We want the Fermi velocity of Pt2Si (I4/mmm) to be 10.901 ×10⁵ m/s, within 0.080 ×10⁵ m/s. The question is which strain along [110] under uniaxial stress gives this. Calculations with LDA in SIESTA answer it. The structures used here come from an earlier relaxation with r2SCAN. Only the following settings can be computed: -2, -1, 0, +1 and +2 %.

We start at +2 %. The result is 8.155 ×10⁵ m/s. Since the first run sits at the end of the range and gives a value that is too low, only one direction is open. We try +1 %. This gives 9.865 ×10⁵ m/s.

Draw a straight line through the last two results. It meets the target near +0.4 %. We run at 0 %, the closest setting. The result is 10.527 ×10⁵ m/s. A linear estimate from the last two runs gives about -0.6 %. The nearest available setting is -1 %. There we get 10.900 ×10⁵ m/s. This meets the target of 10.901 ×10⁵ m/s within the tolerance. The search took four runs.

The next table sums up every run described above. The order is the order of the runs.

| strain (%) | mean Fermi velocity (×10⁵ m/s) |
|---|---|
| 2 | 8.155 |
| 1 | 9.865 |
| 0 | 10.527 |
| -1 | 10.900 |